Which of 8 crystals of space group Fd-3m that contain cobalt has a volume per atom of 10.9 Å³, to within 0.1 Å³? We calculate the volume per atom with PBEsol in VASP 6.6.1, one candidate at a time.

The candidates and their known mean atomic masses are as follows.

```
candidate  mean atomic mass (u)
CoCu                       61.2
CoRh                       80.9
FeCo                       57.4
Co3S4                      43.6
Co3O4                      34.4
CoNi                       58.8
Co3N4                      33.3
Co                         58.9
```

Earlier results for crystals of space group Fd-3m that contain cobalt show that those with a higher mean atomic mass mostly have a larger volume per atom. This guides the choice of the next candidate.

The search begins with CoNi, which gives 10.3 Å³. The value is below the target, so we turn to a crystal with a higher mean atomic mass. For CoCu, at 61.2 u, the result is 10.9 Å³. The calculation for CoCu gives 10.9 Å³, which is within the tolerance. The search took two runs.